Sought: a crystal among 11 crystals that contain oxygen whose density is 4.9 g/cm³, within 0.3 g/cm³. The density is obtained with PBEsol in VASP 6.6.1, for one candidate at a time.

The mean atomic mass of each candidate is already known and is listed below.

| candidate | mean atomic mass (u) |
|---|---|
| K3Mo2BrO7 (P6_3/mmc) | 39 |
| RbKCr2O3 (R-3m) | 40 |
| HfTiO4 (P2_12_12) | 48 |
| ZnCoSiO4 (Imma) | 31 |
| Y2O3 (C2/m) | 45 |
| RuBiO3 (R3c) | 72 |
| HfRu2MoO8 (P2/m) | 50 |
| MgMnO2 (P3m1) | 28 |
| Zr3GeO8 (Cm) | 40 |
| K2Ni3SbO8 (R-3m) | 36 |
| AlGaAu2O4 (R-3m) | 69 |

For crystals that contain oxygen, earlier results indicate that the mean atomic mass and the density mostly rise together. Candidates were therefore chosen on this basis.

The search begins with MgMnO2, which gives 3.7 g/cm³. Since the value is too low, a candidate with a higher mean atomic mass is chosen. K2Ni3SbO8 (36 u) gives 4.8 g/cm³. The target 4.9 g/cm³ is thereby met, so this crystal was taken as the one looked for.